Goal: among 10 crystals of space group R3m, find one with a minimum optical phonon frequency of 55 cm⁻¹, within 1 cm⁻¹. Minimum optical phonon frequency is calculated one candidate at a time with PBE in the unnamed plane-wave code. Available beforehand: mean atomic mass for every candidate.

```
candidate    mean atomic mass (u)
Zr4SeS7                     55.69
CaZnPI                      65.83
LiGaTe2                     82.97
ZnCdTeSe                    96.09
Zr2Hf2N3                    83.06
NaCNO                       16.25
AlGa2In2As5                 77.07
Al2Ga3AsP4                  46.20
VAu3Se3S                   113.85
In2AsN                      79.64
```

Earlier results on crystals of space group R3m show a trend: where mean atomic mass is higher, minimum optical phonon frequency is mostly lower. Candidates are chosen with this in mind. The first crystal calculated is NaCNO, with a minimum optical phonon frequency of 109 cm⁻¹. This is too high, so a crystal with a higher mean atomic mass comes next: In2AsN, whose mean atomic mass is 79.64 u. It gives 53 cm⁻¹. The last two points, joined by a straight line, reach the target at mean atomic mass ≈ 77.38 u. Next AlGa2In2As5 (77.07 u): 35 cm⁻¹. AlGa2In2As5 goes the wrong way. Mean atomic mass alone does not decide the outcome. Result too low. Next candidate Zr4SeS7, mean atomic mass 55.69 u, lower than before. Result 55 cm⁻¹. Match found after four runs: this is the crystal that was sought.